The target is a strain normal to the plane of −0.733 % for Ba2TiSnO6 (Fm-3m), within 0.100 %. To find the biaxial strain in the (001) plane that gives it, runs with PET-OMAD-S in UPET were made. Runs are restricted to -2, -1, +1 and +2 %, and no intermediate settings can be computed.

With the first setting, +2 %, the value is −1.289 %.
It is known that a crystal that is stretched in a plane usually gets thinner across it. As the current value is too low, the next setting is −1 %, and it gives 0.713 %.
According to a straight line through the last two runs, about +1.2 % should meet the target. The run at +1 %, the closest setting, gives −0.666 %.
Since the result falls within the tolerance of the target, the search ends.